This part asks at which biaxial strain in its plane the minimum direct gap of GeS (single layer) comes to 3.165 eV, with a tolerance of 0.020 eV. To answer this, calculations were run with PBE0@PBE in GPAW. Before these calculations, the crystal structures were relaxed with r2SCAN, which is another method. No settings other than -2.4, -1.2, 0, +1.2 and +2.4 % can be used in the calculations.

At −2.4 %, the first calculation gives 2.956 eV. Since the first result was too low and it came from the setting at the very end of the range, the search had to move in the only direction left. This led to −1.2 %, which gave 3.067 eV. A linear estimate from the last two runs gives about −0.1 %. The next run is therefore made at 0 %, the nearest available setting, and gives 3.165 eV. This meets the target of 3.165 eV within the tolerance, and the search ends.